### Selecting among crystals of space group P-6m2 a crystal with a chosen mean nearest-neighbour distance

Our question is which of 14 crystals of space group P-6m2 has a mean nearest-neighbour distance equal to 2.2924 Å, within a tolerance of 0.0300 Å. We answer it by calculating one candidate at a time, with PBE in VASP.

To guide the search we use the mean atomic mass, which is known for each candidate and shown in the following table.

```
candidate	mean atomic mass (u)
Al2Ga2Fe7	53.1
NbMnFe4	61.9
Ti3GeS4O	40.1
NdMn6SiGe5	66.5
Ca4Cd4As3PCl4	63.0
TiNb4C2N3	48.6
LiGd2ZnIn2	102.7
BaPtSb	151.4
MnCoRh6	91.4
Al6NiRu	40.2
AlInCu2Pt2	109.8
Mn4Bi3As	115.2
SnSiO4	35.1
NiAuSn2	123.3
```

To choose among the candidates, we can draw on earlier results for crystals of space group P-6m2. In these, crystals with a higher mean atomic mass mostly have a larger mean nearest-neighbour distance.

For the first run we choose AlInCu2Pt2, and obtain 2.5636 Å.

We are above the target, so we look for a lower mean atomic mass. The choice falls on NdMn6SiGe5, with 66.5 u, which gives 2.5347 Å.

The result lies above the target. We therefore turn to Ti3GeS4O, which has a lower mean atomic mass of 40.1 u, and obtain 2.2873 Å.

This crystal meets the target within the tolerance, which concludes the search.